### Finding the biaxial strain in the (001) plane at which KLaAu4O8 (I-4) reaches a wanted minimum direct gap

At which biaxial strain in the (001) plane does the minimum direct gap of KLaAu4O8 (I-4) reach 1.697 eV, within 0.004 eV? We answer this with PBEsol calculations in VASP. Runs can be performed at -1, 0, +1 and +2 %, but not at any intermediate setting.

Starting at 0 %, we obtain 1.645 eV. This is too low, and one run does not show which way to go, so we try -1 %, which gives 1.616 eV. A straight line through the last two runs reaches the target at about +1.8 %. The nearest available setting, +2 %, gives 1.699 eV. The result falls within the tolerance, and no further runs are needed.